# Searching crystals of space group C2 that contain phosphorus for a wanted minimum direct gap

The goal is to find, among 11 crystals of space group C2 that contain phosphorus, one with a minimum direct gap of 0.5 eV to within 0.1 eV. We compute the minimum direct gap candidate by candidate, using r2SCAN in VASP. For every candidate, we already know the mean atomic mass, listed here:

```
candidate   mean atomic mass (u)
In5As3P2                    86.1
AlGa2P3                     43.2
Ga3AsP2O12                  29.9
Ga2In3P5                    63.9
Ga6Sb2AsP3                  69.1
Al8Sb4As3P                  59.9
MgBe3Ge4P8                  36.9
Zn4SiSn3P8                  55.8
Zn2Sn2As3P                  78.0
Sc2In2P3F3                  46.9
Ga5As2P3                    59.1
```

Going by earlier results for crystals of space group C2 that contain phosphorus, those whose mean atomic mass is higher mostly have a minimum direct gap that is smaller. That steers the next pick.

The first candidate is Ga5As2P3, and it gives 1.8 eV. That is too high, so a crystal with a higher mean atomic mass comes next: Zn2Sn2As3P, with a mean atomic mass of 78.0 u. It gives 0.5 eV. This is the crystal that meets 0.5 eV, and we stop.